Aim: to find the strain along [11-20] under uniaxial stress at which the volume per atom of Al2SbAs (R3m) reaches 26.112 Å³, within 0.030 Å³. Method: r2SCAN calculations in VASP. No setting other than -2, -1, 0, +1 and +2 % can be used in the runs.

The first run is made at +1 % and gives 26.258 Å³. At this stage the result is too high, and stretching a crystal usually gives it more volume. Setting 0 % is therefore run next. It gives 26.123 Å³. This is within the tolerance, and the search ends.